Picking a crystal by elastic constant C12 from among crystals that contain silicon

Among 10 crystals that contain silicon, we are looking for one with an elastic constant C12 of 130 GPa, within 3 GPa. We compute the elastic constant C12 for one crystal after another, using PET-OMAD-S+D3(BJ) in UPET. We start from what earlier calculations tell us about the formation energy of each candidate:

```
candidate  structure  formation energy (eV/atom)
Ti3Si3N8         P-6                       -1.29
Hf3Si3N8         P-6                       -1.31
Si2SnC3         P3m1                        0.18
Si5PbC6         P31m                        0.05
SiGe5N8         R-3m                       -0.44
Si5PbC6         P3m1                        0.13
LiAlSi2N4        I-4                       -1.40
SiGe5N8          I-4                       -0.41
Zn2SiGeP4        I-4                       -0.23
Si5GeC4          I-4                       -0.04
```

Among crystals that contain silicon, earlier results show that a higher formation energy mostly comes with a lower elastic constant C12. This guides which candidate we try next. Our first choice is Zn2SiGeP4, and we get 69 GPa. With the value below the target, Hf3Si3N8 is tried next for its lower formation energy of -1.31 eV/atom. The result is 130 GPa. We can stop here. Hf3Si3N8 comes out at 130 GPa, which is on target, after two runs.